We want the share of Si replaced by Sb at which the distance to the site's neighbours of PtSi (Pnma) comes to 2.7618 Å, give or take 0.0030 Å. Calculations with PBEsol in VASP 6.6.1 should tell us. For this study, runs are limited to 0, 6.25, 12.5 and 25 %, with nothing in between.

Our first run is at 0 %. It comes out at 2.6029 Å.

Run one was already at the end of the range, and the value was too low. That leaves one direction to go, so the next run used 12.5 %. Result: 2.7602 Å. That result is within the tolerance, which wraps up the search after two runs.